Which of these 14 crystals of three elements reaches a Debye temperature of 196 K (within 20 K)? We check one candidate after another with MACE-MPA-0 calculations in MACE.

Here is the mean nearest-neighbour distance of each candidate, taken from earlier calculations.

| candidate | structure | mean nearest-neighbour distance (Å) |
|---|---|---|
| Ca3ZnO4 | Pm-3m | 2.3622 |
| Cs2HfCl6 | Fm-3m | 2.7640 |
| HfNbO4 | P-42_1m | 2.0545 |
| Zn2CdO3 | P6_3mc | 2.0282 |
| TaNbAl4 | Imma | 2.7254 |
| Ca3Ru2O7 | I4/mmm | 2.0792 |
| Ta4Cr2N3 | C2/m | 2.0147 |
| La8Sn5Pb | I-4 | 3.2699 |
| TiSiO4 | F-43m | 1.6589 |
| La2Cd3Pt3 | Amm2 | 2.9239 |
| AlBP2 | P-4m2 | 2.1111 |
| TaRu2W | Pmmm | 2.7520 |
| Zr2VN3 | I4/mmm | 2.1757 |
| Si2SnN4 | P2_1/m | 1.7766 |

The choice is guided by a trend seen in earlier results for crystals of three elements: the ones with a larger mean nearest-neighbour distance mostly have a lower Debye temperature.

Starting with Ta4Cr2N3, we get 358 K. That is too high, so we pick a crystal with a larger mean nearest-neighbour distance next: Ca3ZnO4, whose mean nearest-neighbour distance is 2.3622 Å. It gives 589 K. The result for Ca3ZnO4 moved away from the target, against the rule of thumb, so the mean nearest-neighbour distance is not all that counts here. We carry on with the search. To bring the value down, we choose a crystal with a larger mean nearest-neighbour distance, namely La8Sn5Pb (3.2699 Å). The result is 190 K. So this crystal matches within the tolerance, and the search stops here.